This page records a search for the biaxial strain in the (0001) plane that gives AlBPN (P-6m2) a mean nearest-neighbour distance of 1.810 Å, within 0.002 Å. All runs were made with PET-OMat-S+D3(BJ) in UPET. Only the settings -0.75, 0, +0.75 and +1.5 % can be used for the runs.

First, 0 % is tried. This gives 1.824 Å. It is known that stretching a crystal usually moves its atoms apart. With the current value too high, the search was therefore moved to −0.75 %, which gave 1.810 Å. The target of 1.810 Å is reached within the tolerance. No further settings were tried.